This section looks for a crystal among 14 crystals of space group R3m whose minimum optical phonon frequency is 162 cm⁻¹, give or take 3 cm⁻¹. Candidates are calculated one by one with PBEsol in VASP 6.6.1. The table below summarizes what earlier calculations give for the mean nearest-neighbour distance of each candidate.

| candidate | mean nearest-neighbour distance (Å) |
|---|---|
| SrPH | 1.8599 |
| GeSnTeSe | 2.8522 |
| SrHfO3 | 2.1871 |
| Ga3In2As4P | 2.4578 |
| Ga4InSbAs4 | 2.4881 |
| TiSi4C5 | 1.9020 |
| In5As4P | 2.6085 |
| Al5As3P2 | 2.4081 |
| In4As3P | 2.6017 |
| Ga5Sb3P2 | 2.4697 |
| GaIn3As3P | 2.5455 |
| AlGaIn3P5 | 2.4304 |
| Ga5SbAs4 | 2.4659 |
| ZnCuO2 | 1.9456 |

For crystals of space group R3m, a larger mean nearest-neighbour distance has mostly gone along with a lower minimum optical phonon frequency in earlier results. That trend guides which candidate to try. Our first calculation, for Ga3In2As4P, yields 37 cm⁻¹. The last result is too low, which points to a crystal with a smaller mean nearest-neighbour distance. For SrPH, with 1.8599 Å, we get 163 cm⁻¹. This is the crystal we were looking for, so the search stops here.